## Finding the share of N replaced by As that gives GaN (zinc blende) the wanted volume per atom

The question is at which share of N replaced by As the volume per atom of GaN (zinc blende) reaches 18.693 Å³, within 0.600 Å³. I answered it with PBE calculations in the unnamed code. We can only run at 0, 25, 50, 75 and 100 %, which means the closest match among those is the best we can report.

The first setting tried is 100 %, which gives 23.712 Å³. That first value was too high, and because it came from the setting at the edge of the range, there's just one direction left to try. 75 % came next and gave 20.198 Å³. That moved the right way but not far enough, so the next run is further on, at 50 %. It gives 17.084 Å³. The target of 18.693 Å³ falls between the results for 50 % and 75 %, two neighbouring settings, yet neither one is close enough. 75 % comes nearest at 20.198 Å³. Interpolating linearly between them puts the target at roughly 63 %.

All of the runs mentioned so far are collected here, oldest first:

| share replaced (%) | volume per atom (Å³) |
|---|---|
| 100 | 23.712 |
| 75 | 20.198 |
| 50 | 17.084 |